**Finding a target density among crystals that contain tantalum**

Which of 15 crystals that contain tantalum has a density of 7.16 g/cm³, within 0.20 g/cm³? We calculate the density with PBE in CP2K, one candidate at a time.

For every candidate, the mean atomic mass is known in advance:

| candidate | structure | mean atomic mass (u) |
|---|---|---|
| ScTaAlAs | Pm | 81.95 |
| TaOsAs2O8 | I-4 | 54.08 |
| TiTaAlRu | P4mm | 89.22 |
| TaWN2 | Pmc2_1 | 98.20 |
| Ta3Ge2PbC2 | Cmm2 | 114.92 |
| TaGaC2 | R3m | 68.67 |
| TaBiS2 | R-3m | 113.51 |
| TaNbB2 | Amm2 | 73.87 |
| TaSiGe | F222 | 93.89 |
| ScTaO4 | C2/c | 48.32 |
| TaN | wurtzite | 97.48 |
| ScTaGa2As2 | F222 | 85.87 |
| Ta4NbC5 | I4/mmm | 87.68 |
| Ta4Nb2N3 | C2/m | 105.74 |
| TaVB2 | P-6m2 | 63.38 |

Earlier results for crystals that contain tantalum show a trend: the mean atomic masses and densities mostly rise together. This trend steers the choice of the next candidate. The first calculation treats Ta3Ge2PbC2 and yields 9.37 g/cm³. The result exceeds the target. We move to a lower mean atomic mass and pick TaWN2 (98.20 u), which gives 15.52 g/cm³. The result for TaWN2 breaks the expected trend and moves away from the target, so more than the mean atomic mass counts. Since the value is too high, we choose ScTaO4, whose mean atomic mass is lower at 48.32 u. Its result is 7.16 g/cm³. This is the crystal sought. The search takes three runs in all.